## Which of the crystals of two elements has the minimum direct gap we want

Which of 12 crystals of two elements has a minimum direct gap of 1.1 eV, to within 0.2 eV? To find out, the minimum direct gap is calculated for one candidate at a time with r2SCAN+D3(BJ) in the unnamed code. The crystal structures had already been relaxed with r2SCAN before these calculations were made. The mean atomic mass of each candidate is already known, and is listed below.

| candidate | mean atomic mass (u) |
|---|---|
| CuP2 (P2_1/c) | 41.8 |
| ZnS (P3m1) | 48.7 |
| Ga2O3 (C2/m) | 37.5 |
| SnO2 (C2/m) | 50.2 |
| Si3N4 (P6_3/m) | 20.0 |
| TiO2 (C2/m) | 26.6 |
| ZnAs (Pbca) | 70.2 |
| ZrO2 (C2/m) | 41.1 |
| Nb2O5 (C2/m) | 38.0 |
| ZnS (R3m) | 48.7 |
| SiC (R3m) | 20.0 |
| TiO2 (Pnma) | 26.6 |

Previous results for crystals of two elements suggest a useful rule: where the mean atomic mass is higher, the minimum direct gap is mostly smaller. The search makes use of this.

First up is TiO2 (Pnma): its minimum direct gap comes out at 3.1 eV.

That is too high, so the next candidate should have a higher mean atomic mass: ZnS (P3m1), with 48.7 u. It gives 2.7 eV.

The last result is too high. Going to a higher mean atomic mass means ZnAs, with 70.2 u, and its result is 1.0 eV.

That settles it: this is the crystal that meets the target of 1.1 eV.